At which strain along [0001] under uniaxial stress does the volume per atom of ScInN2 (P-6m2) reach 14.49 Å³, within 0.01 Å³? This is answered by calculations with PBE in Quantum ESPRESSO. Calculations are available only at the following settings: 0, +1.2, +2.4 and +3.6 %.

Starting at 0 %, the result is 14.33 Å³. The present result is too low, and stretching a crystal usually gives it more volume. This points to +1.2 % as the next setting. There the value comes out at 14.41 Å³. A straight line through the last two runs reaches the target at about +2.4 %. The nearest available setting is +2.4 %, which gives 14.49 Å³. That is within the tolerance, and no further run is needed.